For MgSn5O6 (P4mm), we look for the biaxial strain in the (001) plane at which the mean nearest-neighbour distance equals 2.170 Å within a tolerance of 0.001 Å. The answer is found by running r2SCAN+D3(BJ) calculations in VASP 6.6.1 at several settings. Because runs are possible only at 0, +0.75, +1.5 and +2.25 %, any setting outside this list lies beyond what the data set can address.

The search begins at 0 %, where the result is 2.154 Å.

The value so far was too low, and since stretching a crystal usually moves its atoms apart, the search moved to +1.5 %, which gave 2.170 Å. This is within the tolerance of the target, so the search ended here after two runs.